For SiO2 (rutile), the aim is a strain normal to the plane of -0.9 %, within 0.2 %, and the biaxial strain in the (100) plane needed for it is sought through calculations with PBEsol in VASP. Runs could be performed at -2, -1, +1 and +2 % and at no other settings.

Starting at -1 %, the value obtained is 1.0 %. The value so far was too high. Since a crystal that is stretched in a plane usually gets thinner across it, the next run moved to +2 %, which gave -1.7 %.

A straight line through the last two runs reaches the target at about +1.1 %. The nearest available setting is +1 %, which gives -0.9 %. That result is within the tolerance, and no further runs were needed.